**Matching a wanted minimum direct gap among crystals that contain lead**

One by one, 11 crystals that contain lead can be calculated with PBEsol in PySCF 2.15.1. The question is which of them has a minimum direct gap of 1.369 eV, within 0.080 eV. These calculations start from structures that had already been relaxed with PBE. The mean atomic mass of every candidate is already known and listed below.

\begin{tabular}{lr}
\hline
candidate & mean atomic mass (u) \\
\hline
TiSnPb2O6 (P4/mmm) & 67.7 \\
PbTe (rock salt) & 167.4 \\
CsPbCl3 (cubic perovskite) & 89.3 \\
Pb5Se4S (Immm) & 138.4 \\
CsPbI3 (cubic perovskite) & 144.2 \\
BaZr2PbO6 (P4/mmm) & 62.3 \\
CsPbF3 (cubic perovskite) & 79.4 \\
Pb2SeS (R3m) & 131.4 \\
CsPbBr3 (cubic perovskite) & 116.0 \\
ScTaPb2O6 (Pmm2) & 73.6 \\
CdPbTe2 (Pmn2\_1) & 143.7 \\
\hline
\end{tabular}

Within crystals that contain lead, earlier results link a higher mean atomic mass to a smaller minimum direct gap in most cases. That link steers the choice. First up is PbTe, which gives 0.713 eV. Since the result is too low, the search turns to CdPbTe2, whose mean atomic mass is lower at 143.7 u. Its result is 0.918 eV. A linear estimate from the last two results points to a mean atomic mass near 91.6 u. The closest remaining candidate is CsPbCl3, with 89.3 u, and its result is 1.955 eV. A straight line through the last two results puts the target at a mean atomic mass of about 120.0 u. Of the crystals left, CsPbBr3 comes nearest, at 116.0 u, and gives 1.771 eV. Since the result is too high, the search turns to Pb2SeS, whose mean atomic mass is higher at 131.4 u. Its result is 1.409 eV. The answer is Pb2SeS: its value of 1.409 eV meets the target, found after five runs.